Here the question is which of 11 crystals that contain scandium reaches a volume per atom of 14.2 Å³, within 0.3 Å³. We answer it by calculating one candidate after another with PBEsol in VASP. The following table gives the known mean atomic mass of all candidates.

```json
[
  {"candidate": "ScGeSbTe4 (P2)", "mean atomic mass (u)": 107.11},
  {"candidate": "YSc5N6 (Pmmm)", "mean atomic mass (u)": 33.14},
  {"candidate": "LuSc2TaO7 (C222_1)", "mean atomic mass (u)": 50.71},
  {"candidate": "Ba2LiScO4 (P4/mmm)", "mean atomic mass (u)": 48.82},
  {"candidate": "Sc5GaAs6 (P4/mmm)", "mean atomic mass (u)": 62.00},
  {"candidate": "ScPd (CsCl type)", "mean atomic mass (u)": 75.69},
  {"candidate": "ScTaV2Re2 (Imm2)", "mean atomic mass (u)": 116.70},
  {"candidate": "Y3Sc2GaN6 (P3m1)", "mean atomic mass (u)": 42.53},
  {"candidate": "ScInAs4N6 (P3m1)", "mean atomic mass (u)": 45.29},
  {"candidate": "ScZn4AlO7 (P6_3/mmc)", "mean atomic mass (u)": 34.27},
  {"candidate": "Sc3Ga2In2AsN8 (Pm)", "mean atomic mass (u)": 43.18}
]
```

The search draws on a trend among crystals that contain scandium: in earlier results, those with a higher mean atomic mass mostly show a larger volume per atom.

For the first candidate, Sc5GaAs6, the calculation gives 19.9 Å³.

The value lies above the target, and ScZn4AlO7, with a lower mean atomic mass of 34.27 u, comes next. The calculation yields 11.3 Å³.

The last two results, joined by a straight line, reach the target at a mean atomic mass of about 43.62 u. Next comes Sc3Ga2In2AsN8, the closest left at 43.18 u, which gives 13.6 Å³.

A straight line through the last two results puts the target at a mean atomic mass of about 45.50 u. Of the candidates left, ScInAs4N6 comes nearest with 45.29 u, and it gives 14.4 Å³.

This crystal is the one the search looks for, so the search ends.